Among 9 crystals with the cubic perovskite structure, which one has a band gap of 2.07 eV to within 0.09 eV? We calculate the band gap with RPBE in the unnamed code, taking one candidate at a time.

The mean atomic mass of each candidate is already known and is listed in the table below.

| candidate | mean atomic mass (u) |
|---|---|
| KMgF3 | 24 |
| LaAlO3 | 43 |
| KZnF3 | 32 |
| PbTiO3 | 61 |
| TlCdF3 | 75 |
| BaZrO3 | 55 |
| CsPbI3 | 144 |
| CsSnI3 | 126 |
| CsPbBr3 | 116 |

To guide the choice, we rely on earlier results for crystals with the cubic perovskite structure: in these, a higher mean atomic mass is mostly found together with a smaller band gap. The first candidate is CsPbI3. Its band gap is 1.73 eV. Too low. Following the rule of thumb, we move to a lower mean atomic mass and calculate CsSnI3 (126 u), which gives 0.37 eV. Contrary to the rule of thumb, CsSnI3 takes us further from the target. The mean atomic mass evidently does not decide the matter alone, and we continue. We are below the target, so a crystal with a lower mean atomic mass comes next. For TlCdF3, with 75 u, the value is 3.95 eV. Drawing a straight line through the last two results, we expect the target near a mean atomic mass of 102 u. The closest remaining candidate is CsPbBr3 (116 u), which yields 2.09 eV. This value lies within the tolerance of the target, so this crystal is the one we were looking for.